The target is a mean nearest-neighbour distance of 1.860 Å for Al3GaO6 (R3), with a tolerance of 0.002 Å. The setting to be varied is the pressure. All runs use LDA in GPAW. Calculations are available only at the following settings: 0, 4, 8 and 12 GPa.

The first run, at 0 GPa, gives 1.864 Å. So far the result is too high. It is known that pressure usually brings the atoms closer together. The search therefore moves to 8 GPa. The value there is 1.846 Å. Since the target falls between the values at 0 GPa and 8 GPa, the next setting is 4 GPa. It yields 1.854 Å. No available setting meets the target. The results for 0 GPa and 4 GPa enclose 1.860 Å, yet both fall outside the tolerance. Of these, 0 GPa comes nearest, with 1.864 Å. Linear interpolation places the target at about 1.6 GPa.